Which biaxial strain in the (001) plane gives HgH4C4N2Cl2 (C2/m) a band gap of 2.395 eV, within 0.009 eV, is the question here, and calculations with PBE+D3(BJ) in SIESTA 5.4.2 settle it. Only the settings -1.6, -0.8, 0, +0.8 and +1.6 % enter the calculations, so the answer must come from among them.

Starting at 0 %, we find 2.316 eV. The first value is too low, but the way up is not yet clear. A run at +1.6 % gives 2.395 eV. This is within the tolerance of the target value, so the search ends.